Adjusting the mean nearest-neighbour distance of BN (P6_3/mmc) by varying the strain along [1-100] under uniaxial stress

In this example we ask at which strain along [1-100] under uniaxial stress the mean nearest-neighbour distance of BN (P6_3/mmc) reaches 1.432 Å, within 0.001 Å. We answer the question with calculations using rev-vdW-DF2 in VASP 6.6.1. Only the settings -2.4, -1.6, -0.8 and 0 % are available for the calculations.

A first calculation is made at -2.4 %. The result is 1.425 Å. The value so far is too low. We know that stretching a crystal usually moves its atoms apart, so the next setting to try is -1.6 %. It gives 1.432 Å. Since this value is close enough to the target of 1.432 Å, the search is complete. It took two runs.